# Locating the share of Pb replaced by Sn at which CsPbI3 (Pnma) reached the desired lattice parameter b

For CsPbI3 (Pnma), the aim was to find the share of Pb replaced by Sn at which the lattice parameter b came to 4.8893 Å, to within 0.0040 Å. This was done by calculations with PBE, using GPAW. No settings other than 0, 25, 50, 75 and 100 % could be used for the runs.

The first run, at 100 %, gave 4.8187 Å.

The opening run sat at the limit of the available settings and fell short of the target. With every remaining setting lying on one side, 75 % followed and gave 4.8362 Å.

The last step had gone the right way but not far enough, so the next run went further, to 50 %, and gave 4.8541 Å.

A straight line through the last two runs reached the target at about 1 %. The nearest available setting was 0 %, which gave 4.8901 Å.

Since the value was within the tolerance, the search concluded, having required four runs in all.

The complete record of runs, in the order in which they were made, is given in the following table.

| share replaced (%) | b (Å) |
|---|---|
| 100 | 4.8187 |
| 75 | 4.8362 |
| 50 | 4.8541 |
| 0 | 4.8901 |